Volume per atom of Ti2Ta5Ru7 (P4/mmm) as a function of biaxial strain in the (001) plane

At which biaxial strain in the (001) plane does the volume per atom of Ti2Ta5Ru7 (P4/mmm) come to 15.245 Å³, within 0.010 Å³? I used PBEsol calculations in VASP to find out. The answer has to come from runs at -0.75, 0, +0.75 and +1.5 %, as I cannot run at any other setting.

My first run was at +0.75 %, and the result is 15.170 Å³.

So far the value is too low. Since stretching a crystal usually gives it more volume, I moved to +1.5 %, which gives 15.239 Å³.

The result meets the target of 15.245 Å³ within the tolerance, so the search ends after two runs.